The question here is at which pressure the lattice parameter a of LaIrGe3 (I4mm) reaches 4.428 Å, within 0.004 Å, and we answer it with r2SCAN calculations in the unnamed code. Runs are only possible at the following settings: 0, 2, 4 and 6 GPa.

At 0 GPa, the first calculation yields 4.451 Å. Our current value is too high. Physics points the way here: pressure usually shortens the lattice parameters. Following that, we moved to 2 GPa and obtained 4.426 Å. This lies within the tolerance of the target, so the search ends here, after two runs.